The question is which pressure gives AgCl (rock salt) a minimum direct gap of 2.882 eV, within 0.006 eV. Runs at several settings with LDA in Elk 10.4.9 answer it. The structures used here come from an earlier relaxation with r2SCAN. For reference, the available settings are 0, 0.5, 1, 1.5 and 2 GPa, and no others.

At 0 GPa, the first calculation yields 2.764 eV. Since the first run already used the outermost setting and fell short, only one side of the range is left to try. With 0.5 GPa, the value comes out at 2.794 eV. A straight line through the last two runs reaches the target at about 1.97 GPa. The nearest available setting is 2 GPa, which gives 2.883 eV. That is close enough to the target of 2.882 eV, and the search stops here.

Each run mentioned above is listed here, from first to last.

```
pressure (GPa)  minimum direct gap (eV)
0                                 2.764
0.5                               2.794
2                                 2.883
```